**A survey of crystals of space group R3m for a chosen density**

The aim is to identify one of 12 crystals of space group R3m with a density of 4.62 g/cm³, accurate to 0.10 g/cm³, and PW91 calculations in SIESTA are carried out candidate by candidate. The table below gives the mean atomic mass of each candidate, which is known beforehand.

```json
[
  {"candidate": "TaCoSi2Ge2", "mean atomic mass (u)": 74},
  {"candidate": "Cd4HgSe5", "mean atomic mass (u)": 105},
  {"candidate": "ZnAlTlO4", "mean atomic mass (u)": 52},
  {"candidate": "Al2PN", "mean atomic mass (u)": 25},
  {"candidate": "CrCuS2", "mean atomic mass (u)": 45},
  {"candidate": "Mg2Zn2HgO5", "mean atomic mass (u)": 46},
  {"candidate": "GaIn3As3P", "mean atomic mass (u)": 84},
  {"candidate": "Cd4HgTe5", "mean atomic mass (u)": 129},
  {"candidate": "CdHgTeSe", "mean atomic mass (u)": 130},
  {"candidate": "B2AsN", "mean atomic mass (u)": 28},
  {"candidate": "Cd4HgS5", "mean atomic mass (u)": 81},
  {"candidate": "Mg2Zn2SnO5", "mean atomic mass (u)": 38}
]
```

For crystals of space group R3m, earlier results show that the mean atomic mass and the density mostly rise together, with a higher mean atomic mass usually coinciding with a higher density, and the search made use of this.

ZnAlTlO4 is taken as the first candidate and yields 6.94 g/cm³. Too high a result leads next to Al2PN, whose mean atomic mass of 25 u is lower, and the calculation gives 2.65 g/cm³. Drawing a straight line through the two most recent results places the target at a mean atomic mass of roughly 37 u, which leads to Mg2Zn2SnO5 (38 u) and a result of 4.62 g/cm³. This value matches the target of 4.62 g/cm³ within the tolerance, so this crystal is the one sought.